The aim of this experiment is to find the pressure at which Mg2Sn (antifluorite) has a minimum optical phonon frequency of 195.10 cm⁻¹, with a tolerance of 0.50 cm⁻¹. The runs use PET-OMAD-S in UPET. The possible settings for a run are limited to 0, 0.5, 1 and 1.5 GPa, so the answer has to be found among these values.

At 1 GPa, the starting point, the calculation gives 190.61 cm⁻¹. Since the result is too low and the direction of change is not yet known, a second setting, 0.5 GPa, is tested. It gives 187.73 cm⁻¹. Assuming a straight-line dependence through the last two runs, the target would be met at about 1.78 GPa. At 1.5 GPa, the nearest available setting, the result is 195.44 cm⁻¹. With this the target of 195.10 cm⁻¹ is met within the tolerance, and the search is complete.